**Solution: picking one of the films that contain oxygen with a set minimum direct gap**

Problem: which of 11 films that contain oxygen has a minimum direct gap of 0.92 eV, within 0.10 eV? The minimum direct gap is calculated with PBEsol in the unnamed code, one candidate at a time.

Known mean nearest-neighbour distances of the candidates, from earlier calculations, are listed below.

| candidate | crystal structure | film | mean nearest-neighbour distance (Å) |
|---|---|---|---|
| SrNiO3(10-10) | P6_3mc | 13.9 Å | 1.998 |
| Sr2TiO4(100) | I4/mmm | 5.8 Å | 2.081 |
| CuScO2(11-20) | R-3m | 8.0 Å | 1.866 |
| KClO3(010) | P2_1/m | 8.4 Å | 1.737 |
| Sr2MgB2O6(100) | C2/m | 7.9 Å | 1.652 |
| GaInO3(0001) | R-3 | 18.8 Å | 1.986 |
| TiWO5(100) | Pmn2_1 | 7.6 Å | 1.778 |
| BiVO4(101) | I4_1/a | 9.3 Å | 1.795 |
| KBrO3(11-20) | R3m | 8.9 Å | 1.890 |
| ScTaO4(110) | P2/c | 3.7 Å | 1.942 |
| CsRbO2(100) | Imm2 | 10.5 Å | 2.141 |

Among films that contain oxygen, a larger mean nearest-neighbour distance has mostly gone with a smaller minimum direct gap in earlier results, so the search uses this as a guide.

Candidate one, KBrO3(11-20), has a minimum direct gap of 4.21 eV. Too high. Next is CsRbO2(100), chosen for its larger mean nearest-neighbour distance of 2.141 Å, and it gives 0.96 eV. Match found. The search is complete after two runs.